Calculations with r2SCAN, done in GPAW, are used to find the biaxial strain in the (001) plane at which the band gap of Al2GaAs3 (I-4m2) comes to 1.43 eV, within a tolerance of 0.02 eV. The structures used here come from an earlier relaxation with PBE. For reference, the available settings are -2, -1, 0, +1 and +2 %, and no others.

At -1 %, the first calculation yields 1.66 eV. The value is above the target, and a single run cannot tell the direction, so we try -2 % next. The result is 1.68 eV. Since the change went away from the target, the next setting is 0 %, in the other direction. It yields 1.60 eV. The last step went the right way but not far enough, so the next run is at +2 %, further on. It gives 1.28 eV. From the last two runs, a linear estimate gives roughly +1.1 %. The next run is at +1 %, the nearest available setting, with a result of 1.44 eV. With this, the target of 1.43 eV is reached within the tolerance, and no further runs are needed.